For Si2SnO6 (C2), the aim is to locate the pressure at which the band gap equals 5.61 eV within 0.01 eV. The runs below were done with mBJ in VASP. Atomic positions and cells were taken from a prior relaxation with r2SCAN. For this question the available runs cover 0, 1.5, 3 and 6 GPa only.

The opening run is made at 0 GPa and comes out at 5.70 eV. Too high at the extreme setting, so the next run moves inward. At 3 GPa the result is 5.66 eV. By a linear estimate from the last two runs, the target should lie near 6.7 GPa. Using the closest available setting, 6 GPa, gives 5.61 eV. This result lies within the tolerance, and the search ends.